Adjusting the biaxial strain in the (001) plane to reach a required Fermi velocity of NbGa3 (I4/mmm)

A Fermi velocity of 3.51 ×10⁵ m/s, within 0.02 ×10⁵ m/s, is targeted for NbGa3 (I4/mmm) by varying the biaxial strain in the (001) plane. All runs were made in GPAW 26.7.0 with PBEsol. Only a fixed set of settings can be used for the runs, namely -1.5, -0.75, 0, +0.75 and +1.5 %.

The first run, at +1.5 %, gives 3.37 ×10⁵ m/s. A result that is too low at the edge of the range leaves only one direction open. Accordingly, 0 % was chosen next, giving 3.52 ×10⁵ m/s. This falls within the tolerance, so the search is complete after two runs. If the runs are interpolated, exactly 3.51 ×10⁵ m/s corresponds to about +0.100 %.